# Screening crystals of space group P6_3/mmc that contain oxygen by volume per atom

From 9 crystals of space group P6_3/mmc that contain oxygen, find one with a volume per atom of 17.17 Å³, to within 0.30 Å³. Candidates are calculated singly with PBE in VASP.

Already available for every candidate is its mean atomic mass:

| candidate | mean atomic mass (u) |
|---|---|
| YCuO2 | 46.11 |
| LiGaO2 | 27.17 |
| GaInCu2O5 | 43.51 |
| Ba3Nb2PbO9 | 63.27 |
| GaPbO2 | 77.23 |
| NaBiO2 | 65.99 |
| BaO | 76.66 |
| Mg2In2O5 | 39.80 |
| GaBiO3 | 65.34 |

To choose the next candidate, use the trend seen earlier for crystals of space group P6_3/mmc that contain oxygen: those with a higher mean atomic mass mostly have a larger volume per atom. Candidate one, NaBiO2, has a volume per atom of 19.48 Å³. Too high. Next is Ba3Nb2PbO9, chosen for its lower mean atomic mass of 63.27 u, and it gives 17.20 Å³. Match found. The search is complete after two runs.